# Search for the biaxial strain in the (0001) plane that gives ZnBeS2 (P3m1) the wanted density

Calculations with PBEsol (VASP) were used to establish which biaxial strain in the (0001) plane brings the density of ZnBeS2 (P3m1) to 3.38 g/cm³, with a tolerance of 0.02 g/cm³. Runs are restricted to -3, -1.5, 0, +1.5 and +3 %.

At 0 %, the initial value is 3.45 g/cm³. It is known that stretching a crystal usually lowers its density. With the current value too high, +3 % is chosen next and yields 3.29 g/cm³. From a straight line through the two most recent results, the target should be met at roughly +1.3 %. At +1.5 %, the nearest available setting, the result is 3.37 g/cm³. That is close enough to 3.38 g/cm³, and the search concludes after three runs.